**Locating a crystal with a given minimum direct gap among crystals of space group P-1**

We search 14 crystals of space group P-1 for a minimum direct gap of 4.404 eV, with a tolerance of 0.100 eV, calculating one candidate at a time with HSE06@PBE in GPAW. Structural relaxation was done beforehand, with PBE.

We already know the mean atomic mass of all the candidates. The values are listed below.

| candidate | mean atomic mass (u) |
|---|---|
| Rb4SnO4 | 58 |
| CaAs2H4O8 | 21 |
| SrAs2H4O8 | 25 |
| CaGe2O5 | 33 |
| RbCdGeAs2 | 84 |
| Li2BiAsF12 | 33 |
| Hg2B2O5 | 56 |
| Cs2Li2SiO4 | 41 |
| Bi3PO7 | 70 |
| Na4SnO4 | 31 |
| Bi3SbO7 | 78 |
| HfNF | 70 |
| MgAs2H4O8 | 20 |
| SiGe2SnO8 | 35 |

To guide the choice, we rely on earlier results for crystals of space group P-1: where the mean atomic mass is higher, the minimum direct gap is mostly smaller.

For Bi3SbO7, the first candidate, the calculated minimum direct gap is 3.494 eV.

Since the value is too low, we try Hg2B2O5, whose mean atomic mass is lower at 56 u. The result is 4.355 eV.

That is within the tolerance, so the search ends here after two runs.